Finding a crystal with a given Debye temperature among crystals of two elements

Among 10 crystals of two elements, we look for a Debye temperature of 190.9 K within 10.0 K. Candidates are run one after another with r2SCAN in GPAW.

For guidance, the known mean atomic mass of every candidate is listed here.

\begin{tabular}{lr}
\hline
candidate & mean atomic mass (u) \\
\hline
SnTe (NiAs type) & 123 \\
NaI (rock salt) & 75 \\
AlP (wurtzite) & 29 \\
TiIn (P4/mmm) & 81 \\
SnTe (rock salt) & 123 \\
NbAl (Cmmm) & 60 \\
AlW (Cmmm) & 105 \\
YIn3 (Cu3Au type) & 108 \\
Li2Pt (P6/mmm) & 70 \\
AlN (zinc blende) & 20 \\
\hline
\end{tabular}

The choice is guided by earlier results for crystals of two elements: where the mean atomic mass is higher, the Debye temperature is mostly lower.

Starting from TiIn, the calculated Debye temperature is 369.6 K. Above target, so we choose a higher mean atomic mass. YIn3 (108 u) gives 227.4 K. With the result too high, we turn to SnTe (NiAs type), which has a higher mean atomic mass (123 u). Result: 188.8 K. That matches the target of 190.9 K, and the search among crystals stops here.